There are 8 crystals of space group Cmcm that contain chlorine to choose from, and the target is a band gap of 2.576 eV, within 0.200 eV. Each candidate gets its own PBE calculation in Quantum ESPRESSO. Earlier calculations already give the volume per atom of each candidate, as the table shows.

```
candidate,volume per atom (Å³)
MgTiCl3,21.93
CsSrCl3,35.64
CuBiSCl2,22.57
TlCl,33.19
CsAu2Cl3,33.44
PbBiClO2,20.46
CsAgCl2,31.44
RbSrCl3,33.42
```

Among crystals of space group Cmcm that contain chlorine, a larger volume per atom has mostly gone together with a larger band gap in earlier results, and that pattern guides the search.

First up is PbBiClO2, with a result of 2.118 eV. Below the target, then. Next in line is MgTiCl3, chosen for its larger volume per atom of 21.93 Å³, and it gives 0.000 eV. Against expectation, MgTiCl3 lands further from the target. Clearly volume per atom alone does not decide the outcome, and the search continues. Since the value is below the target, CsAgCl2 follows, its volume per atom of 31.44 Å³ being larger. It returns 2.344 eV. The last two points suggest, along a straight line, a volume per atom near 32.38 Å³. Among those left, TlCl is closest at 33.19 Å³, and its result is 2.599 eV. This crystal fits, and the search ends here.